Target for this search: a volume per atom of 11.5 Å³ for Si4SnC5 (R3m), within 0.1 Å³, set by choosing the biaxial strain in the (0001) plane. The runs are done with PET-OMAD-S+D3(BJ) in UPET. We can run the calculations at -1.5, 0, +1.5 and +3 %, and at no other settings.

The search begins at 0 %, which gives 11.2 Å³.

At present the value is too low. Physics tells us that stretching a crystal usually gives it more volume, so +1.5 % comes next. Its result is 11.5 Å³. This lies within the tolerance, so the search ends here.